Among 12 crystals of space group C222, we look for one whose formation energy comes to −0.5097 eV/atom within 0.0200 eV/atom, calculating the formation energy with PET-OMat-S in UPET 0.3.1 for one candidate after another.

As a starting point, the following table lists the mean nearest-neighbour distance for each candidate, as known from earlier calculations.

| candidate | mean nearest-neighbour distance (Å) |
|---|---|
| Sc2GeSnSb2Te8 | 2.95 |
| Hg5TeSe2S2 | 2.68 |
| Zr3TiSi4Ge4 | 2.67 |
| NiAgSn8 | 2.75 |
| CdAuSn8 | 2.94 |
| AuSn8Sb | 2.97 |
| CuAuSn8 | 2.82 |
| TaNb2Si6 | 2.59 |
| ZnCd3HgTe4Se | 2.73 |
| Ti2NbGe6 | 2.67 |
| NiCuSn8 | 2.75 |
| NiAuSn8 | 2.76 |

Previous calculations on crystals of space group C222 indicate that the formation energy is mostly higher where the mean nearest-neighbour distance is larger. This relation, limited to crystals of space group C222, is used to choose the next candidate.

A first calculation, for NiAgSn8, gives −0.0460 eV/atom. This is too high, so a crystal with a smaller mean nearest-neighbour distance comes next: Zr3TiSi4Ge4, whose mean nearest-neighbour distance is 2.67 Å. It gives −0.5093 eV/atom. This is the crystal that was sought, and the search ends here.